How the biaxial strain in the (001) plane controls the minimum direct gap of YAgTeS (Pmm2)

Here the task is to find which biaxial strain in the (001) plane gives YAgTeS (Pmm2) a minimum direct gap of 0.867 eV, within 0.008 eV, and r2SCAN calculations in VASP do the work. We're limited here, because the only settings available for a run are -2, -1, 0, +1 and +2 %.

Our opening run at +1 % yields 0.925 eV. That is too high, and from a single run we can't tell which way to move, so the second run goes at +2 %. It gives 0.952 eV. The linear estimate from the last two runs is about -1.1 %. We take -1 %, as close as we can get, which gives 0.853 eV. The results at -1 % and +1 % bracket the target. Running at 0 %, between the two, gives 0.892 eV. No available setting reaches the target. Between -1 % and 0 %, which are neighbours, the results straddle 0.867 eV without either landing within the tolerance. The closer result belongs to -1 %, at 0.853 eV, and if we draw a straight line between the two points, the target falls at about -0.6 %.